To pin down the biaxial strain in the (11-20) plane at which TaSi5C6 (P3m1) had a mean nearest-neighbour distance of 1.898 Å, within 0.002 Å, a series of PBEsol runs was made in VASP 6.6.1. Only a fixed set of settings was available for the simulations: -2.4, -1.6, -0.8 and 0 %.

Starting at 0 %, the calculation returned 1.908 Å. With the current value too high, the search drew on a basic fact: stretching a crystal usually moves its atoms apart. Following it, the next run was made at -1.6 % and gave 1.887 Å. A linear estimate from the last two runs put the target near -0.76 %, so the run was made at -0.8 %, the closest setting available. It gave 1.897 Å. This matched 1.898 Å closely enough, and the search was complete.

The table below lists every run described above, in the order in which it was made.

```
strain (%)  mean nearest-neighbour distance (Å)
0                                         1.908
-1.6                                      1.887
-0.8                                      1.897
```